**Finding the pressure that gives KCdCO3F (P-6m2) the wanted mean nearest-neighbour distance**

We want to find the pressure at which KCdCO3F (P-6m2) has a mean nearest-neighbour distance of 1.7435 Å, within 0.0020 Å. The runs are done with PET-MAD-S 1.6 in UPET. Keep in mind that calculations are available only at 0, 1.5, 3 and 6 GPa, so the answer has to be one of these settings.

A first run at 0 GPa gives 1.7608 Å.

So far the result is too high. Recall that pressure usually brings the atoms closer together. Following that, we try 3 GPa next and obtain 1.7440 Å.

This is within the tolerance, so the search stops here.